## Picking from germanium-doped crystals that contain silicon the crystal closest to a target change in volume per atom

Target: a change in volume per atom of 0.26 %, give or take 0.03 %. Candidates: 10 germanium-doped crystals that contain silicon. Method: PET-OMat-S in UPET, one crystal per run.

From earlier calculations, the distance to the site's neighbours of each candidate is already known:

| candidate | crystal structure | defect | mean distance to neighbours (Å) |
|---|---|---|---|
| ZrTiPt2Si2 | Pmn2_1 | Ge-doped, cell of 24 atoms | 2.67 |
| HgSiN2 | R3m | Ge-doped, cell of 28 atoms | 1.76 |
| CoSi2 | fluorite | Ge-doped, cell of 24 atoms | 2.36 |
| Fe11Si5 | Pm-3m | Ge-doped, cell of 32 atoms | 2.47 |
| CdAg2SiS4 | Pmn2_1 | Ge-doped, cell of 32 atoms | 2.26 |
| HfNi2Si2 | I4/mmm | Ge-doped, cell of 45 atoms | 2.33 |
| HfNiSi | I-4m2 | Ge-doped, −0.75% biaxial strain in the (001) plane, cell of 24 atoms | 2.52 |
| W3MoSi8 | Pmmm | Ge-doped, cell of 24 atoms | 2.66 |
| LaMg4Si3 | P4/mmm | Ge-doped, cell of 32 atoms | 2.75 |
| Zr2Si | I4/mcm | Ge-doped, cell of 24 atoms | 2.82 |

For germanium-doped crystals that contain silicon, earlier results point one way: a larger distance to the site's neighbours mostly comes with a smaller change in volume per atom. The choice of candidate follows this.

1. Ge-doped HgSiN2 first. Its change in volume per atom is 1.67 %.
2. Too high, so we go to a larger distance to the site's neighbours: Ge-doped LaMg4Si3 (2.75 Å), which gives 0.28 %.

Ge-doped LaMg4Si3: 0.28 %, on target. In total, two runs.